Which of 9 crystals of space group P3m1 has an effective hole mass of 0.84 mₑ, within 0.04 mₑ? The effective hole mass is computed one candidate at a time with PBEsol in GPAW 26.7.0.

Earlier calculations give the band gap of each candidate:

```
candidate	band gap (eV)
Mg3ZnO4	2.142
GePb2Te3	0.380
Al4Sb2AsP	0.344
Hf2TiPb3O9	2.749
NaLiS2	1.089
MgZnSe2	1.577
Zn5CdS6	1.595
BaBeSe2	0.818
YAlO3	2.858
```

Earlier results for crystals of space group P3m1 show that a larger band gap mostly goes with a larger effective hole mass, which guides the choice here.

I started with GePb2Te3. Its effective hole mass comes out as 0.15 mₑ. Too low. A larger band gap should help, so the next candidate is Mg3ZnO4, with a band gap of 2.142 eV. It gives 1.01 mₑ. A straight line through the last two results puts the target at a band gap of about 1.794 eV. Closest among those left is Zn5CdS6 (1.595 eV), which gives 0.54 mₑ. Result: nothing found. To reach 0.84 mₑ, the crystal would need a band gap in the range 1.595 eV to 2.142 eV, judging by the runs so far and the search rule. None of the candidates not yet tried lies there. The closest was Mg3ZnO4, with 1.01 mₑ.